Which of 13 crystals that contain silicon has a band gap of 3.003 eV within 0.100 eV? The band gap is calculated with LDA in VASP, one candidate at a time. Before the calculations, each structure was relaxed with HSE06.

The known mean atomic mass of the candidates is as follows:

```
candidate    structure  mean atomic mass (u)
SiGeO4           F-43m                 27.45
SiGeO4            P2_1                 27.45
Ti3SiO8           P3m1                 24.97
CdSiN2          Pna2_1                 42.13
GeSiC2           P-4m2                 31.18
TiSiO4            P2_1                 23.32
ZnSiO3             R-3                 28.29
Si3N4           P6_3/m                 20.04
SnSiO4           F-43m                 35.13
ZnSiAs2          I-42d                 60.83
SiGe2SnC4   I2_12_12_1                 42.51
SiGe4Sn3C8        Fmm2                 48.18
HfSiO4           F-43m                 45.10
```

Previous results for crystals that contain silicon link a higher mean atomic mass mostly to a smaller band gap, and the choice is based on this.

For the first candidate, SiGe2SnC4, the band gap is 1.413 eV.

Too low. The next candidate has a lower mean atomic mass: ZnSiO3, at 28.29 u, gives 3.929 eV.

Linearly, the last two results point to a mean atomic mass of about 33.52 u. Among the remaining candidates, SnSiO4 (35.13 u) is closest. It gives 3.011 eV.

It is thus the crystal sought, identified after three runs.